### Finding the biaxial strain in the (001) plane that gives LiDyPd4 (F-43m) the mean nearest-neighbour distance I want

The aim is to locate the biaxial strain in the (001) plane for which the mean nearest-neighbour distance of LiDyPd4 (F-43m) comes to 2.772 Å within 0.003 Å, using PET-OMat-S in UPET. Keep in mind that the available settings are limited to -2.25, -1.5, -0.75 and 0 %.

A first calculation at 0 % comes out at 2.816 Å.

The value so far is too high, and since stretching a crystal usually moves its atoms apart, the next setting to try is -0.75 %, which gives 2.794 Å.

A linear estimate from the last two results points to roughly -1.50 %. Running at -1.5 %, the nearest setting to that, gives 2.773 Å.

The result is within the tolerance, which ends the search after three runs.